A crystal with the chosen band gap among crystals that contain phosphorus

Among 14 crystals that contain phosphorus, which one reaches a band gap of 0.304 eV, to within 0.070 eV? Candidates are calculated one by one with PBE in SIESTA. The structures used here come from earlier relaxations with PBEsol.

Each candidate's mean atomic mass is already available and appears in the table below.

| candidate | mean atomic mass (u) |
|---|---|
| SiPbP2 (P3m1) | 74.31 |
| ScGaP (P-62m) | 48.55 |
| Co2Ni2As3P (Pmm2) | 61.37 |
| Si2P2S (Cmc2_1) | 30.04 |
| Nb5P6 (P6_3/mcm) | 59.12 |
| B3PC6N2 (P1) | 13.62 |
| Al6SbAs3P2 (Cm) | 47.53 |
| Si3P4 (P31c) | 29.74 |
| AlPO4 (P3_121) | 20.33 |
| CaMn2P2 (P-3m1) | 42.38 |
| LiAlPF (P6_3mc) | 20.97 |
| Ga2SbP (R3m) | 73.05 |
| Ga3In2As3P2 (Cm) | 72.55 |
| Sc2Hf3PC4 (R3m) | 70.44 |

For crystals that contain phosphorus, earlier results suggest that a higher mean atomic mass mostly goes with a smaller band gap, and the choice of candidates follows this.

1. First candidate: Ga3In2As3P2, with a band gap of 0.597 eV.
2. That is too high, so the next candidate should have a higher mean atomic mass: SiPbP2, with 74.31 u. It gives 0.280 eV.

That matches the target of 0.304 eV, and the search stops after two runs.